**Tuning the lattice parameter b of In2Ge2O7 (C2/m) by pressure**

This section locates, by r2SCAN calculations in VASP, the pressure for which the lattice parameter b of In2Ge2O7 (C2/m) equals 8.80 Å within 0.01 Å. Calculations are available only at 0, 1.5, 3 and 6 GPa.

The calculation at 0 GPa, the starting point, gives 8.84 Å.
The value so far is too high. Since pressure usually shortens the lattice parameters, the next run used 3 GPa, which gave 8.75 Å.
A straight line through the two most recent points meets the target near 1.3 GPa. The run at 1.5 GPa, the nearest possible setting, yields 8.79 Å.
With this, the search for 8.80 Å is complete after three runs.